## Searching crystals that contain nickel for a target mean nearest-neighbour distance

Which of 8 crystals that contain nickel has a mean nearest-neighbour distance of 2.49 Å, within 0.01 Å? We calculate the mean nearest-neighbour distance one candidate at a time with rev-vdW-DF2 in VASP.

The mean atomic mass of each candidate is known beforehand and is shown below.

| candidate | structure | mean atomic mass (u) |
|---|---|---|
| Co2NiSi6 | P-3m1 | 38.3 |
| Ni2Pd2SiGe | P4mm | 71.8 |
| Ni2P2Se3S3 | R3 | 51.2 |
| CrNiCl6 | R3 | 40.4 |
| CrNiAs2Se6 | C2 | 73.4 |
| InNiSb | half-Heusler | 98.4 |
| NiCl2 | R-3m | 43.2 |
| CoNiBr4 | P2/m | 72.9 |

For crystals that contain nickel, earlier calculations suggest that the mean atomic mass and the mean nearest-neighbour distance tend to rise together: a higher mean atomic mass mostly means a larger mean nearest-neighbour distance. That guides which candidate to try. First up is Ni2P2Se3S3, with a mean nearest-neighbour distance of 2.20 Å. Too low a value calls for a higher mean atomic mass. The candidate CrNiAs2Se6, with 73.4 u, is calculated next and gives 2.46 Å. That is too low, so a crystal with a higher mean atomic mass is next: InNiSb, whose mean atomic mass is 98.4 u. It gives 2.71 Å. We are closing this search with no hit. Judging by the results so far and the rule we searched by, the mean atomic mass of the wanted crystal should lie between 73.4 u and 98.4 u. None of the untried candidates has a mean atomic mass in that interval. The closest was CrNiAs2Se6, with 2.46 Å.